Target: a band gap of 2.84 eV (within 0.10 eV) among 10 crystals that contain indium. Candidates are calculated one at a time with SCAN using VASP. Before these calculations, all structures had been relaxed with PBEsol. The mean atomic mass is already known for each candidate:

```
candidate      structure  mean atomic mass (u)
AlIn3Sb2P2           R3m                  84.6
AlIn3As2N2            Pm                  68.7
LiInPtPb           F-43m                 131.0
Al3InN4           P4/mmm                  31.5
InNiAuPd            P3m1                 119.2
Rb2InAgBr3Cl3       Fmm2                  74.0
Y2GaInO6           P-6m2                  45.8
Al2GaInN4             Cm                  36.8
GaIn2As2P           Imm2                  80.0
GaInAsN             Pmm2                  68.4
```

In earlier results for crystals that contain indium, those whose mean atomic mass is higher mostly have a smaller band gap. The selection follows this rule, restricted to crystals that contain indium.

The first candidate is AlIn3Sb2P2, with a band gap of 0.00 eV. The result falls short of the target. Next is Al3InN4, whose mean atomic mass is lower at 31.5 u, and it gives 2.85 eV. The search stops here, since this crystal meets the target. Total: two runs.